One at a time, 9 crystals of space group P4_2/mnm are calculated with r2SCAN+D3(BJ) in the unnamed plane-wave code until one has a mean nearest-neighbour distance of 2.174 Å, within 0.009 Å.

Each candidate's mean atomic mass is known beforehand. The values are as follows.

```
candidate	mean atomic mass (u)
ZnO	41
ZrO2	41
IrO2	75
BeO	13
SnO2	50
S	32
Se	79
MgSb2O6	40
VO2	28
```

For crystals of space group P4_2/mnm, earlier results link a higher mean atomic mass with a larger mean nearest-neighbour distance in most cases. That trend steers the choice of candidate.

The search starts with SnO2, whose mean nearest-neighbour distance comes out at 2.053 Å.

That is too low, so next comes a crystal with a higher mean atomic mass: IrO2, at 75 u. It gives 1.954 Å.

This breaks the rule of thumb, as IrO2 lies further from the target. Mean atomic mass is not everything, so the search carries on. Since the value is too low, Se is chosen for its higher mean atomic mass of 79 u. Its result is 2.172 Å.

That result meets the target of 2.174 Å, and the search stops after three runs.